Calculations with Stillinger-Weber in LAMMPS are used to find the pressure at which GaN (wurtzite) attains a mean nearest-neighbour distance of 1.9308 Å, to within 0.0020 Å. Runs can be carried out at 0, 4, 8 and 16 GPa, and at no other setting.

A first calculation at 4 GPa yields 1.9415 Å. The value obtained so far is too high. Since pressure usually brings the atoms closer together, the next run uses 8 GPa, which gives 1.9298 Å. The target of 1.9308 Å is thereby met within the tolerance, and the search ends after two runs.